The search seeks, among 9 crystals of space group P3m1, one with a minimum direct gap of 1.15 eV to within 0.03 eV, calculating each candidate in turn with PBE in VASP 6.6.1. Structures had previously been relaxed with PBE+D3(BJ). Known values of mean atomic mass for the candidates are as follows.

| candidate | mean atomic mass (u) |
|---|---|
| WMo3Se5S3 | 80 |
| In2SeS | 85 |
| ScGaS3 | 42 |
| Sn3Se5S | 87 |
| WMoSeS3 | 76 |
| Mo4Se3S5 | 65 |
| Sn2Se3S | 84 |
| Ga4SeS3 | 57 |
| Mo4Se7S | 81 |

The choice is guided by earlier results for crystals of space group P3m1, in which the minimum direct gap is mostly smaller where the mean atomic mass is higher.

1. Calculation begins with Sn3Se5S, whose minimum direct gap is 0.80 eV.
2. Since the value is too low, WMoSeS3 follows, with its lower mean atomic mass of 76 u. The result is 1.14 eV.

The search ends here, as this crystal fulfils the requirement.